For CdTe (zinc blende), we seek the strain along [111] under uniaxial stress at which the volume per atom comes to 34.057 Å³ within 0.010 Å³, using Stillinger-Weber calculations in LAMMPS. Calculations are available only at -0.5, 0, +0.5 and +1 %, so the answer must be chosen from these settings.

A first calculation at +1 % yields 34.140 Å³.

It is known that stretching a crystal usually gives it more volume. The present value is too high, so the search moves to +0.5 % and obtains 34.060 Å³.

The result is within the tolerance, which ends the search after two runs.